The minimum optical phonon frequency of LiCl (rock salt) was to be brought to 185 cm⁻¹, within 1 cm⁻¹, by choice of the strain along [111] under uniaxial stress. The runs used PBE in CP2K. No runs were possible between or beyond the listed settings, which were -2, -1, +1 and +2 %.

A first run at +2 % gave 166 cm⁻¹. With the first run already at the end of the available settings and its result too low, only one side was left to search. The run at +1 % followed and gave 172 cm⁻¹.

A straight line through the last two runs reached the target at about -1.2 %. The nearest setting available, -1 %, gave 181 cm⁻¹. The last two runs, joined by a straight line, met the target near -1.9 %. The next run used -2 %, as near as was available, and gave 185 cm⁻¹. That met the target of 185 cm⁻¹ within the tolerance, so the search stopped.